The question for VSbSe4 (single layer) is at which strain along the line at right angles to a shortest lattice vector under uniaxial stress its maximum atomic spin moment reaches 0.20 μB, within 0.01 μB. We answer it with PBEsol calculations in Quantum ESPRESSO. For this study, runs are limited to -1.6, -0.8, 0, +0.8 and +1.6 %, with nothing in between.

Starting point: 0 %, which gives 0.30 μB. That is too high, and one run does not show which way to move, so the second run goes at −0.8 %. It gives 0.20 μB. That result is within the tolerance, which wraps up the search after two runs.